The target is a uniaxial stress of 1.430 GPa for ErSc (WC type), with a tolerance of 0.100 GPa. The setting varied is the strain along [0001] under uniaxial stress. Each run uses PBEsol in the unnamed plane-wave code. Calculations could be carried out at -1.5, -0.75, +0.75 and +1.5 % and at no other settings.

Run one is at -1.5 %, with a result of -1.216 GPa. The result so far is too low. It is known that more stretching needs more tensile stress. The next run therefore uses -0.75 %. It gives -0.605 GPa. A linear estimate from the last two points puts the target near +1.75 %. We run at +1.5 %, the closest setting available. The result is 1.428 GPa. The result is within the tolerance. No further runs are needed.